## Tuning the maximum zone-centre phonon frequency without LO shift of H12C22SN2O2 (P-1) by pressure

At which pressure does the maximum zone-centre phonon frequency without LO shift of H12C22SN2O2 (P-1) come to 3178.08 cm⁻¹, within 2.00 cm⁻¹? We answer this with rVV10 calculations in the unnamed plane-wave code. Calculations are available only at 0, 1, 2 and 4 GPa.

A first run at 4 GPa returns 3220.72 cm⁻¹. The first run sat at the edge of the available settings and exceeded the target. The search therefore moved inward to 2 GPa, where the result was 3194.10 cm⁻¹. A straight line through the last two runs reaches the target at about 0.8 GPa. The nearest available setting, 1 GPa, gives 3186.37 cm⁻¹. A straight line through the two most recent points meets the target near -0.1 GPa. The run at 0 GPa, the nearest possible setting, yields 3178.69 cm⁻¹. The result meets the target of 3178.08 cm⁻¹ within the tolerance, ending the search after four runs.